A target net spin moment per atom among crystals of three elements

Which of these 12 crystals of three elements has a net spin moment per atom of 0.274 μB, give or take 0.040 μB? We go through them one by one, computing the net spin moment per atom with PBE in SIESTA 5.4.2. Earlier calculations provide the mean nearest-neighbour distance for all of the candidates, collected in this table:

| candidate | mean nearest-neighbour distance (Å) |
|---|---|
| CrPdO2 (C2/m) | 1.99 |
| HfMnO3 (R3c) | 2.07 |
| TiVO4 (Cmmm) | 1.94 |
| CdNiS2 (R3m) | 2.32 |
| Co2NiRu (Cmmm) | 2.54 |
| CoNi2Pd3 (Amm2) | 2.58 |
| FePd2Pt (Pmmm) | 2.71 |
| NiAuO2 (P6_3/mmc) | 2.00 |
| Co3Ag3Sn2 (Pmm2) | 2.66 |
| MnPbO3 (R3c) | 2.06 |
| Mn2ZnAg (P4/mmm) | 2.70 |
| MnCdSe2 (R3m) | 2.59 |

Among earlier results for crystals of three elements, those with a larger mean nearest-neighbour distance mostly have a larger net spin moment per atom, so that is what guides the choice here.

1. The first calculation is for FePd2Pt, and the result is 1.017 μB.
2. The result is too high, so a crystal with a smaller mean nearest-neighbour distance comes next: CdNiS2, with a mean nearest-neighbour distance of 2.32 Å. It gives 0.300 μB.

This is the one we wanted, and the search ends after two runs.